Among 9 crystals that contain potassium, we seek one whose volume per atom is 16.339 Å³, to within 1.000 Å³. Each candidate is calculated in turn with PBE, using ABINIT. Each candidate's mean atomic mass is known already, and the table below lists it.

```
candidate         structure  mean atomic mass (u)
K2TaNbO6               P4mm                 44.80
KNbO3                  Amm2                 36.00
KCl                P6_3/mmc                 37.27
K2SnH6O6                R-3                 19.93
KAgPdBr4               Pmmm                 81.86
CsKPdBr4               Pmmm                 85.43
KNa3H4                Pm-3m                 14.01
KTaS3      cubic perovskite                 63.25
K5ICl4               P4/mmm                 46.42
```

Earlier results for crystals that contain potassium show that those with a higher mean atomic mass mostly have a larger volume per atom as well. This guides the choice of the next candidate. The first calculation, for KCl, yields a volume per atom of 39.813 Å³. Since the value is too high, the next candidate should have a lower mean atomic mass. We choose KNa3H4 (14.01 u), which gives 16.789 Å³. The result matches the target of 16.339 Å³ within the tolerance, so this is the crystal we were looking for.